For Ga5AsP4 (Cm), the question was at which share of P replaced by N its lattice parameter c would equal 8.291 Å, within 0.060 Å. It was answered with PET-MAD-S 1.6 calculations run in UPET 0.3.1. No runs were possible at settings other than 0, 25, 50, 75 and 100 %.

At 25 %, the first result was 9.184 Å. The value was above the target. With only one run the direction was unknown, so a second run followed at 75 %, giving 8.527 Å. The straight line through the two latest points met the target at about 93 %. At 100 %, the nearest available setting, the result was 8.256 Å. This met the target within the tolerance. In all, three runs were made.